At which thickness of a film with (11-20) faces does the mean nearest-neighbour distance of LaCu2 (P6/mmm) reach 2.623 Å, within 0.002 Å? We answer this with PBEsol calculations in Quantum ESPRESSO. Calculations can be done at 4.3, 6.4, 8.6 and 10.7 Å only, which sets the resolution of the answer.

The first run, at 10.7 Å, gives 2.634 Å.
Run one was made at the edge of the available settings. Its value was too high, which leaves settings on one side only. Setting 8.6 Å comes next and gives 2.623 Å.
The result is close enough to 2.623 Å, and no further runs are needed.